At which share of S replaced by Se does the density of Na3BS3 (C2/c) come to 3.25 g/cm³, within 0.06 g/cm³? Calculations with r2SCAN in VASP 6.6.1 answer this. Runs are possible at 0, 33.3, 66.7, 83.3 and 100 % and at no other setting.

A first run at 66.7 % gives 2.84 g/cm³.
That is below the target, but one point does not tell which way to go. A run at 33.3 % gives 2.45 g/cm³.
The value moved away from the target, so the search continues on the other side, at 83.3 %. It gives 3.03 g/cm³.
The direction was right, but the step was not large enough. A run further on, at 100 %, gives 3.22 g/cm³.
This meets the target: at 100 %, the value is 3.22 g/cm³. In total, four runs were needed.

The following table gives each run in turn, in the same order as the calculations were done.

| share replaced (%) | density (g/cm³) |
|---|---|
| 66.7 | 2.84 |
| 33.3 | 2.45 |
| 83.3 | 3.03 |
| 100 | 3.22 |